## Crystals that contain indium: screening by phonon-limited resistivity at 300 K

For 10 crystals that contain indium, the question is which one has a phonon-limited resistivity at 300 K of 13.9 μΩ cm within 1.0 μΩ cm. Runs use r2SCAN with the unnamed plane-wave code, one crystal at a time. The following values of Drude plasma energy come from earlier calculations on the candidates.

| candidate | structure | Drude plasma energy (eV) |
|---|---|---|
| LiInSn | half-Heusler | 8.011 |
| BaMgIn3 | I-4m2 | 3.974 |
| InAg2 | Cmcm | 7.939 |
| La3InO | Pm-3m | 3.767 |
| InCuPd2 | I4/mmm | 7.046 |
| In3Ni2Cu | Cmmm | 5.575 |
| In2Pd | P4/mmm | 7.013 |
| In2Ni3Au | P6/mmm | 5.117 |
| Y3Mg2In | P-3m1 | 2.796 |
| Ti2InN | R3m | 3.380 |

The candidates are crystals that contain indium. Earlier results for crystals that contain indium indicate that a higher Drude plasma energy mostly comes with a lower phonon-limited resistivity at 300 K, and this guides which candidate is tried.

InCuPd2 comes first and gives 3.6 μΩ cm. This is too low, so a crystal with a lower Drude plasma energy is next: In3Ni2Cu, with 5.575 eV. It gives 7.4 μΩ cm. The last two results, joined by a straight line, point to a Drude plasma energy of about 3.059 eV. Of the remaining crystals, Y3Mg2In (2.796 eV) is nearest, with 45.3 μΩ cm. Linear estimate: a Drude plasma energy of about 5.098 eV. The nearest remaining candidate, In2Ni3Au (5.117 eV), gives 13.2 μΩ cm. The value lies within the tolerance, so this crystal is the answer to the search.